Among 11 crystals of space group P222_1, one is sought whose formation energy lies within 0.06 eV/atom of -2.72 eV/atom. The formation energy is obtained candidate by candidate from r2SCAN calculations in VASP. Values of the volume per atom from earlier calculations are given for each candidate in the table below.

<table>
<tr><th>candidate</th><th>volume per atom (Å³)</th></tr>
<tr><td>Sc2CuAgS4</td><td>22.43</td></tr>
<tr><td>ScInAu2S4</td><td>24.48</td></tr>
<tr><td>InTlCu2Se4</td><td>25.15</td></tr>
<tr><td>AlGaAg2S4</td><td>21.32</td></tr>
<tr><td>CdHgAs4</td><td>25.77</td></tr>
<tr><td>Mg4HfTiSe8</td><td>24.11</td></tr>
<tr><td>HfSi2GeO8</td><td>10.33</td></tr>
<tr><td>ScInAg2S4</td><td>24.38</td></tr>
<tr><td>TiSnS4</td><td>26.95</td></tr>
<tr><td>AlGa2InSb4</td><td>24.52</td></tr>
<tr><td>Li2ScInS4</td><td>22.84</td></tr>
</table>

The choice is guided by earlier results for crystals of space group P222_1, in which a larger volume per atom is mostly accompanied by a higher formation energy.

1. The first candidate is ScInAu2S4, with a formation energy of -0.79 eV/atom.
2. The result exceeds the target. The next candidate is therefore HfSi2GeO8, whose volume per atom is smaller at 10.33 Å³, and it yields -2.74 eV/atom.

With the target of -2.72 eV/atom met within the tolerance, the search ends here, after two runs, with this crystal.